Finding the share of Ni replaced by Co that gives Fe3Ni8Pt (Pmmm) the right lattice parameter c

The question is which share of Ni replaced by Co gives Fe3Ni8Pt (Pmmm) a lattice parameter c of 10.7472 Å, within a tolerance of 0.0010 Å. Each step is a calculation with MACE-MPA-0, carried out in MACE. Because runs can only be performed at 0, 3.12, 6.25 and 12.5 %, the question comes down to choosing among these settings.

A first calculation at 12.5 % yields 10.7179 Å. Since the opening run was already at an extreme setting and fell short, the search could only move in one direction from there. It turned next to 3.12 %, which yields 10.7423 Å.

A linear estimate from the last two runs points to roughly 1.2 %, so the next run uses the nearest available setting, 0 %, and yields 10.7477 Å. This result is close enough to the target of 10.7472 Å, and the search stops.

The table below lists every run described above, in the order in which it was carried out.

| share replaced (%) | c (Å) |
|---|---|
| 12.5 | 10.7179 |
| 3.12 | 10.7423 |
| 0 | 10.7477 |